PBE calculations in VASP are used to find the strain along [100] under uniaxial stress that gives Fe6Pd5Pt (P4/mmm) a volume per atom of 13.786 Å³. A result within 0.009 Å³ counts as a match. Calculations can be run at -2.4, -1.6, -0.8 and 0 % and at no other settings.

The first calculation is done at 0 %. It gives 13.846 Å³. The value so far is too high. It is known that stretching a crystal usually gives it more volume. The next setting is therefore -1.6 %. It gives 13.732 Å³. By a straight line through the last two results, the target lies at about -0.84 %. -0.8 % is the nearest setting that can be used. It gives 13.790 Å³. This lies close enough to the target of 13.786 Å³. The search stops after three runs.

The complete set of runs is tabulated here in sequence.

```
strain (%)  volume per atom (Å³)
0                         13.846
-1.6                      13.732
-0.8                      13.790
```